Among 16 crystals that contain mercury, one with a volume per atom of 22.56 Å³, within 0.80 Å³, is wanted. Calculations with PBE in CP2K treat one candidate at a time. The mean atomic mass of every candidate is already known. The table lists it.

<table>
<tr><th>candidate</th><th>structure</th><th>mean atomic mass (u)</th></tr>
<tr><td>ZrHg3</td><td>Cu3Au type</td><td>173</td></tr>
<tr><td>CdHgS2</td><td>R3m</td><td>94</td></tr>
<tr><td>HgZnTe2</td><td>P3m1</td><td>130</td></tr>
<tr><td>Hg2BiBr</td><td>R3m</td><td>173</td></tr>
<tr><td>HgSnTeSe</td><td>Ima2</td><td>131</td></tr>
<tr><td>Zn2HgTe2S</td><td>P3m1</td><td>103</td></tr>
<tr><td>Zn2Hg2Te3Se</td><td>Pmm2</td><td>124</td></tr>
<tr><td>ZnCdHgTe3</td><td>Imm2</td><td>127</td></tr>
<tr><td>ZnHgSiS4</td><td>I-4</td><td>60</td></tr>
<tr><td>CdHgSeS</td><td>P222_1</td><td>106</td></tr>
<tr><td>CaHfCu7Hg3</td><td>Pm</td><td>105</td></tr>
<tr><td>ZnHgSiTe4</td><td>I-4</td><td>115</td></tr>
<tr><td>Cd3HgPd3Sn</td><td>Pm</td><td>122</td></tr>
<tr><td>Na2HgSe2</td><td>I4/mmm</td><td>81</td></tr>
<tr><td>Cs2CdHgF6</td><td>Fm-3m</td><td>69</td></tr>
<tr><td>HgSnBi2</td><td>R3m</td><td>184</td></tr>
</table>

For crystals that contain mercury, previous results link the two properties. A higher mean atomic mass usually comes with a larger volume per atom. This guides the choice.

For Hg2BiBr, the first candidate, the calculation yields 40.26 Å³.

Too high a result points to a crystal with a lower mean atomic mass. The choice is Na2HgSe2, with 81 u. It yields 30.87 Å³.

The next candidate, ZnHgSiS4, has a lower mean atomic mass of 60 u, since the last result was too high. It gives 23.33 Å³.

The result falls within the tolerance around the target. This crystal is therefore the one looked for, found after three runs.